## AlP (zinc blende): adjusting thickness of a film with (110) faces to reach a given minimum direct gap

For AlP (zinc blende) I look for the thickness of a film with (110) faces that brings the minimum direct gap to 2.590 eV within 0.040 eV. The runs are HSE06@PBE calculations done in GPAW. The structures used here had been relaxed beforehand with PBE, not with the method of the calculations themselves. Only the settings 3.9, 7.8, 11.7 and 15.6 Å are open to calculation.

I start at 11.7 Å and obtain 2.494 eV.
Too low. To find the direction I need a second point, and at 15.6 Å I obtain 2.457 eV.
I reverse direction and try 7.8 Å, as the last step went the wrong way. It yields 2.585 eV.
The result falls inside the tolerance, and I stop the search at this point.